Calculations with RPBE in SIESTA tell us at which shear strain between [1-100] and [0001] the band gap of Pb2SeS (R-3m) equals 0.578 eV within 0.008 eV. The available runs use 0, +1.5, +3 and +4.5 %, and nothing lies in between.

At 0 %, the first calculation yields 0.728 eV. The search starts at the end of the available range, but the value there is too high. As a result, every remaining candidate lies on one side, and +1.5 % comes next. It yields 0.685 eV. The last two runs, joined by a straight line, point to about +5.2 %. At +4.5 %, the nearest available setting, we find 0.576 eV. This lies within the tolerance, so the search stops after three runs.